Using G0W0@PBE in VASP 6.6.1, we calculate the minimum direct gap of 14 crystals of four elements one by one until a value of 4.15 eV, within 0.20 eV, is found. Relaxation of the crystal structures had been carried out earlier, with PBEsol.

The table below lists the known mean atomic mass of every candidate.

| candidate | structure | mean atomic mass (u) |
|---|---|---|
| Ca2ZrTiO6 | Amm2 | 32 |
| HfZn2SiO6 | R3 | 43 |
| ScAl2InN4 | P2/m | 34 |
| BaSn2PbS4 | C2/m | 89 |
| Tl2SnAs2S6 | P-3 | 79 |
| SrLaInO4 | I4mm | 58 |
| AgCNO | R3m | 37 |
| AlGa3As2P2 | Cm | 56 |
| LaAlPbO4 | I4mm | 62 |
| Sr2ZrHfO6 | Fm-3m | 54 |
| AlGaIn2As4 | Pmm2 | 78 |
| ZrHfSe2O2 | Pmm2 | 77 |
| BaSn2PbO6 | P4/mmm | 68 |
| RbNaH2O2 | Pm | 24 |

In crystals of four elements, as earlier results show, those with a higher mean atomic mass mostly have a smaller minimum direct gap. The search is directed accordingly.

The first candidate is HfZn2SiO6, with a minimum direct gap of 5.50 eV.

With the result above the target, we continue with SrLaInO4, whose mean atomic mass is higher at 58 u. It gives 5.17 eV.

The value exceeds the target, so we turn to a higher mean atomic mass and calculate BaSn2PbO6 (68 u), which yields 3.31 eV.

A straight line through the last two results puts the target at a mean atomic mass of about 63 u. Of the crystals left, LaAlPbO4 comes nearest, with 62 u, and gives 4.18 eV.

This crystal is therefore the one that was sought, and the search ends after four runs.